## AlSb (zinc blende): uniaxial stress as a function of strain along [110] under uniaxial stress

The question addressed was at what strain along [110] under uniaxial stress the uniaxial stress of AlSb (zinc blende) would be 0.8 GPa, with a tolerance of 0.1 GPa. It was answered by a series of PBE calculations in VASP 6.6.1. No settings other than -1.6, -0.8, +0.8 and +1.6 % could be used for the runs.

Starting at −1.6 %, the calculation gave a value of −1.3 GPa. The current value was too low, and because more stretching needs more tensile stress, the search turned to the side this implied. At +0.8 % the result was 0.6 GPa. Continuing in the same direction, the next calculation was carried out at +1.6 % and gave 1.2 GPa. Although the settings +0.8 % and +1.6 % were neighbours whose results enclosed the target of 0.8 GPa, neither result fell within the tolerance. The nearest value, 0.6 GPa, came from +0.8 %. A linear estimate between the two put the target at about +1.07 %.